The question here is which of 10 films that contain silicon has an ionisation energy of 6.54 eV, to within 0.10 eV. I calculated the ionisation energy of the candidates one after another with LDA, using VASP. I took the crystal structures from earlier relaxations performed with PBEsol. From earlier calculations, I compiled the band gap of all candidates, as listed below.

| candidate | crystal structure | film | band gap (eV) |
|---|---|---|---|
| HfSiC2(11-20) | R3m | 9.8 Å | 0.8 |
| SiGe3(10-11) | R-3m | 6.8 Å, H-capped | 1.2 |
| SnGeSiC(11-20) | P3m1 | 7.4 Å | 0.2 |
| HfSiO4(010) | Cmmm | 6.5 Å | 1.9 |
| SiGe2Sn(11-20) | R3m | 8.2 Å, H-capped | 0.9 |
| LaNbSi2O8(100) | I-4m2 | 10.3 Å | 2.5 |
| SiGeO4(001) | P-42_1m | 11.2 Å | 0.9 |
| TiSiO4(100) | Pmn2_1 | 8.4 Å | 2.2 |
| Si2GeC(010) | Cm | 3.4 Å | 0.8 |
| Y2Si2O7(110) | C2/m | 16.1 Å | 4.2 |

I chose candidates using a trend seen in earlier results for films that contain silicon: those with a larger band gap mostly also have a higher ionisation energy.

I began with Si2GeC(010) and found an ionisation energy of 5.10 eV.

Since the result is below the target, the next candidate was TiSiO4(100), with a larger band gap of 2.2 eV. This gave 6.54 eV.

This matches the target of 6.54 eV within the tolerance, so the search ended here after two runs.